Biaxial strain in the (001) plane needed to reach a target maximum zone-centre phonon frequency without LO shift in Si (Ia-3)

At which biaxial strain in the (001) plane does the maximum zone-centre phonon frequency without LO shift of Si (Ia-3) reach 473.3 cm⁻¹, within 2.0 cm⁻¹? This is answered here by calculations with PET-OMAD-S in UPET 0.3.1. Calculations are available only at the following settings: -2, -1, 0, +1 and +2 %.

Run one is made at 0 %. It gives 464.1 cm⁻¹. Since the result is too low and a single run gives no direction, the next calculation is at +2 %. The result is 451.5 cm⁻¹.

From the last two runs, a linear estimate places the target at roughly -1.5 %. The next run is at -1 %, the closest available setting, and yields 473.7 cm⁻¹. This is close enough to 473.3 cm⁻¹ to stop, after three runs in total.